The question was which of 12 germanium-doped crystals had a maximum gap near the Fermi level of 3.3 eV, within 0.1 eV. The maximum gap near the Fermi level was calculated for one candidate at a time with LDA in CP2K. Below, each candidate is listed with its distance to the site's neighbours, taken from earlier calculations.

| candidate | crystal structure | defect | mean distance to neighbours (Å) |
|---|---|---|---|
| Al2BAsP2 | I-4m2 | Ge-doped, cell of 30 atoms | 2.4655 |
| Al5InSb6 | Pm | Ge-doped, cell of 24 atoms | 2.4659 |
| Al3InO6 | R3 | Ge-doped, cell of 40 atoms | 1.8999 |
| GaIn2P3 | P3m1 | Ge-doped, cell of 24 atoms | 2.3667 |
| GaS | P6_3/mmc | Ge-doped, −2.25% biaxial strain in the (0001) plane, cell of 32 atoms | 2.3876 |
| GaSe | R3m | Ge-doped, cell of 28 atoms | 2.5136 |
| SiS2 | CdI2 type | Ge-doped, cell of 27 atoms | 2.3584 |
| Sn2SeS3 | P3m1 | Ge-doped, cell of 24 atoms | 2.5041 |
| P3N5 | Imm2 | Ge-doped, cell of 32 atoms | 1.7711 |
| Al2InAs3 | C222 | Ge-doped, cell of 24 atoms | 2.4801 |
| SnSe2O6 | Pa-3 | Ge-doped, cell of 36 atoms | 1.8735 |
| Al2AsP | P3m1 | Ge-doped, cell of 32 atoms | 2.4316 |

The choice of candidates followed earlier results for germanium-doped crystals, in which a larger distance to the site's neighbours mostly came with a smaller maximum gap near the Fermi level.

The calculation for Ge-doped Al5InSb6, the starting candidate, gave 0.9 eV. Too low. The search moved to a smaller distance to the site's neighbours and chose Ge-doped Al3InO6, at 1.8999 Å, which gave 3.3 eV. As this crystal met the target of 3.3 eV, it was taken as the result of the search.